Using GPAW 26.7.0 with PBE, we search for the pressure that brings the band gap of KBiO2 (R-3m) to 0.976 eV within 0.005 eV. Calculations are available only at 0, 5, 10 and 15 GPa.

Starting at 0 GPa gives 0.896 eV. The opening run at an extreme setting came out too low, which leaves settings on one side only. At 10 GPa, the value is 0.975 eV. The result lies within tolerance, so the search stops after two runs.